The aim of this search is a maximum zone-centre phonon frequency without LO shift of 279.6 cm⁻¹ within 10.0 cm⁻¹ among 10 crystals that contain copper. The maximum zone-centre phonon frequency without LO shift of each candidate was calculated individually with PBEsol in the unnamed code.

Each candidate's mean atomic mass is known in advance, as shown in the table below.

```
candidate           mean atomic mass (u)
AlCuAg2 (P3m1)                      76.6
BaGa3Cu (I4mm)                      82.0
TiCuIrW (P4mm)                     121.9
AlCuMo (Imma)                       62.2
CuAgN (P-6m2)                       61.8
Cu2PbS2 (I4/mmm)                    79.7
Cu2GeTeS2 (Imm2)                    65.2
InCu3 (Cu3Au type)                  76.4
CuIrMo2 (Pmm2)                     111.9
TiAlCuPt (F-43m)                    83.4
```

Earlier results for crystals that contain copper show that those with a higher mean atomic mass mostly have a lower maximum zone-centre phonon frequency without LO shift. I used this to guide the choice of the next candidate.

Starting with CuIrMo2, I obtain 253.7 cm⁻¹. Because this is too low, I picked TiAlCuPt next, with a lower mean atomic mass (83.4 u). The calculation yields 286.5 cm⁻¹. With this result, the crystal meets the target value 279.6 cm⁻¹, and no further candidates were needed.